### Finding the pressure at which Mg (hcp) reaches a target melting point

To find the pressure that gives Mg (hcp) a melting point of 1305.5 K (within 40.0 K), I ran a series of r2SCAN calculations in VASP. A machine-learned potential gave a first melting point, which was then corrected to r2SCAN. Of all the settings one might want, only 0, 1.5, 3 and 6 GPa can actually be computed.

The first calculation is at 0 GPa and yields 1032.4 K. At an end of the range, the first value was too low. There is nothing further out to try, so the search steps inward to 3 GPa, where the value is 1226.9 K.

The result moved toward the target but did not reach it. A run further along, at 6 GPa, gives 1434.3 K. No setting hits the target. The target of 1305.5 K lies between the results for 3 GPa and 6 GPa, which are neighbouring settings, but neither result is within tolerance. The closest is 3 GPa, with 1226.9 K. A straight line between the two results reaches the target at about 4.1 GPa.